We look for the strain along [11-20] under uniaxial stress at which SiC (P3m1) has a transverse strain of 0.289 % (to within 0.040 %), using r2SCAN in the unnamed plane-wave code. Runs can be performed at -3, -1.5, +1.5 and +3 %, but not at any intermediate setting.

The first calculation, at +1.5 %, yields -0.207 %.

Given that a crystal that is stretched in one direction usually shrinks across it, we step from a result that is too low to -3 %. There we find 0.401 %.

By a linear estimate the target lies near -2.2 %. The nearest setting we can use is -1.5 %, which gives 0.203 %.

The search ends without a match. Results for -3 % and -1.5 %, two adjacent settings, enclose 0.289 % but both miss the tolerance. We report -1.5 %, at 0.203 %, as the closest, and estimate from a straight line that the target would be reached at about -2.2 %.